Which of these 10 crystals that contain hafnium reaches a formation energy of -3.6683 eV/atom (within 0.1000 eV/atom)? We check one candidate after another with MS2 calculations in VASP. Earlier calculations give the mean nearest-neighbour distance for each candidate:

```
candidate   structure  mean nearest-neighbour distance (Å)
ZrHfO4         I4_1/a                               2.0484
BaSrHf2O6      P4/mmm                               2.2265
Sr2HfSnO6        C2/m                               2.1536
ZrHfCN         P4/mmm                               2.2941
ZrHfN2         P4/mmm                               2.2660
ZrHf3N4         Pm-3m                               2.2573
HfN           WC type                               2.2792
HfMoSi          P-62m                               2.6129
Mg4HfTiSe8     P222_1                               2.5715
Hf2SeN           Pmm2                               2.4234
```

In earlier results for crystals that contain hafnium, the crystals with a higher formation energy were mostly the ones with a larger mean nearest-neighbour distance, so we use the mean nearest-neighbour distance to guide the search. Our first calculation is for ZrHf3N4. The result is -1.8577 eV/atom. That is too high, so we pick a crystal with a smaller mean nearest-neighbour distance next: ZrHfO4, whose mean nearest-neighbour distance is 2.0484 Å. It gives -3.6607 eV/atom. This crystal meets the target of -3.6683 eV/atom within the tolerance, and the search ends.